I looked among 11 crystals that contain antimony for a density of 3.1 g/cm³, within 0.1 g/cm³. The density was calculated for one candidate after another, with PET-OMat-S+D3(BJ) in UPET 0.3.1. The mean atomic mass of each candidate is already known and is listed below.

```
candidate	structure	mean atomic mass (u)
Ga6Sb2AsP3	C2	69.1
Na3SbS3	R3c	41.0
AlGaSbP	Pmm2	62.4
Al2In2SbAsP2	Pm	67.8
Al5InSb6	C222	81.7
BaMg2Sb2	P-3m1	85.9
Al5Sb3Te3	Pmm2	80.3
YBi2SbS6	Cm	82.1
Bi3SbTe6	R-3m	151.4
Ga4SbAs3	P6_3mc	78.2
Bi2Sb2Te5Se	Pm	137.8
```

I relied on a trend seen in earlier results for crystals that contain antimony: where the mean atomic mass is higher, the density is mostly higher as well.

My first calculation was for Bi2Sb2Te5Se. The result is 7.2 g/cm³. Since the result is too high, the next candidate has a lower mean atomic mass. I chose Na3SbS3 (41.0 u), which gives 3.1 g/cm³. This is the crystal sought, with a value that matches 3.1 g/cm³ within the tolerance.